**Finding the share of Ti replaced by Ge at which TiO2 (P6_222) has the required refractive index**

At which share of Ti replaced by Ge does the refractive index of TiO2 (P6_222) reach 1.667, within 0.010? This is answered with PBEsol calculations in VASP 6.6.1. Calculations can be carried out only at the following settings: 0, 33.3, 66.7 and 100 %.

Starting at 33.3 %, the result is 1.798. Since the value is too high and a single run gives no direction, a second run follows at 0 %, giving 1.914.

The last two runs, joined by a straight line, put the target near 71 %. 66.7 % is the closest available setting and gives 1.720. Next, a linear estimate through the last two runs gives about 85 %, so the run is made at 100 %, the nearest available. It gives 1.666. This meets the target of 1.667 within the tolerance, and no further runs are needed after four runs.

All runs described above are listed below in the order in which they were made.

```
share replaced (%)  long-wavelength refractive index
33.3                                           1.798
0                                              1.914
66.7                                           1.720
100                                            1.666
```